We have 15 crystals of two elements, and we want the one whose effective hole mass comes to 1.4 mₑ, give or take 0.1 mₑ. Each candidate gets its own PBE calculation in Elk 10.4.9. We took the structures as relaxed with r2SCAN and did not relax them again. Earlier calculations give us the band gap of every candidate, as listed here:

```json
[
  {"candidate": "MgS", "structure": "rock salt", "band gap (eV)": 2.8},
  {"candidate": "NaI", "structure": "rock salt", "band gap (eV)": 3.7},
  {"candidate": "SiC", "structure": "zinc blende", "band gap (eV)": 1.4},
  {"candidate": "Cs2O", "structure": "R-3m", "band gap (eV)": 1.0},
  {"candidate": "CdSe", "structure": "zinc blende", "band gap (eV)": 0.6},
  {"candidate": "MgO", "structure": "rock salt", "band gap (eV)": 4.9},
  {"candidate": "SiGe", "structure": "wurtzite", "band gap (eV)": 0.5},
  {"candidate": "AgCl", "structure": "rock salt", "band gap (eV)": 0.9},
  {"candidate": "ZnO", "structure": "wurtzite", "band gap (eV)": 0.8},
  {"candidate": "KI", "structure": "rock salt", "band gap (eV)": 3.9},
  {"candidate": "Li2O", "structure": "antifluorite", "band gap (eV)": 5.1},
  {"candidate": "SnC", "structure": "zinc blende", "band gap (eV)": 0.7},
  {"candidate": "MgSe", "structure": "rock salt", "band gap (eV)": 1.8},
  {"candidate": "KBr", "structure": "rock salt", "band gap (eV)": 4.4},
  {"candidate": "RbI", "structure": "rock salt", "band gap (eV)": 3.8}
]
```

To choose the next candidate, we lean on earlier results for crystals of two elements, which show that those with a larger band gap mostly have a larger effective hole mass.

We begin with AgCl. The calculation gives 0.7 mₑ. This is below the target. The next crystal is MgS, whose band gap of 2.8 eV is larger. It gives 0.5 mₑ. MgS doesn't follow the rule of thumb, since its result lies further from the target. So there is more to it than the band gap. With the value below the target, Li2O is tried next for its larger band gap of 5.1 eV. The result is 1.4 mₑ. This is the crystal we were looking for, so the search ends here.